Which of 10 crystals of three elements has a band gap of 1.238 eV, within 0.080 eV? I calculate the band gap with vdW-DF3-opt1 in Quantum ESPRESSO, one candidate at a time.

Earlier calculations provide the mean nearest-neighbour distance for all candidates, as follows.

| candidate | mean nearest-neighbour distance (Å) |
|---|---|
| AlBN2 (Pmc2_1) | 1.663 |
| Ga2GeSe (I-42d) | 2.452 |
| ZrZnN2 (P3m1) | 2.031 |
| Al2CuRu3 (P4/mmm) | 2.566 |
| AgPN2 (I-42d) | 1.829 |
| CdSn4Te5 (I4) | 3.086 |
| Mg2SbN3 (Cmc2_1) | 2.018 |
| PdIrO2 (R-3m) | 2.016 |
| ZrTaV4 (F-43m) | 2.675 |
| TaW2Ge6 (C222) | 2.632 |

Earlier results for crystals of three elements show that those with a larger mean nearest-neighbour distance mostly have a smaller value of band gap. I use this to choose the next candidate.

1. For Al2CuRu3, the first candidate, the band gap comes out as 0.000 eV.
2. Too low, so I move to a smaller mean nearest-neighbour distance and pick ZrZnN2 (2.031 Å). The result is 2.066 eV.
3. Too high, so I move to a larger mean nearest-neighbour distance and pick Ga2GeSe (2.452 Å). The result is 0.221 eV.

No untried candidate has a mean nearest-neighbour distance in the window from 2.031 Å to 2.452 Å, which is where the results and the search rule point. I therefore end the search after three runs. The nearest value came from ZrZnN2: 2.066 eV.